### Reaching a set density in ZrSi2 (Cmcm) by adjusting the biaxial strain in the (001) plane

This section searches for the biaxial strain in the (001) plane at which ZrSi2 (Cmcm) has a density of 4.61 g/cm³, within 0.01 g/cm³. The runs use PBE in the unnamed plane-wave code. The data set covers 0, +1.2, +2.4 and +3.6 % and no intermediate settings.

A first calculation at 0 % yields 4.86 g/cm³. It is known that stretching a crystal usually lowers its density. With the current value too high, the next setting is +2.4 %, and it gives 4.69 g/cm³. Drawing a straight line through the last two results puts the target near +3.5 %. The closest setting on offer, +3.6 %, gives 4.61 g/cm³. This is within the tolerance, so the search ends here.